**Finding the biaxial strain in the (001) plane that gives ZrO2 (P4_2/nmc) the wanted maximum zone-centre phonon frequency without LO shift**

Which biaxial strain in the (001) plane gives ZrO2 (P4_2/nmc) a maximum zone-centre phonon frequency without LO shift of 585.92 cm⁻¹, within 2.00 cm⁻¹? Calculations with CHGNet 0.3.0 in the chgnet package settle this. Only -3.6, -2.4, -1.2 and 0 % are available as settings for the runs.

The first run, at 0 %, gives 581.30 cm⁻¹. We begin at the edge of the range and get a value that is too low. This leaves one direction open, so we continue with -1.2 % and obtain 586.24 cm⁻¹. The result falls within the tolerance, and we stop after two runs. Between the runs, an interpolation puts exactly 585.92 cm⁻¹ at about -1.12 %.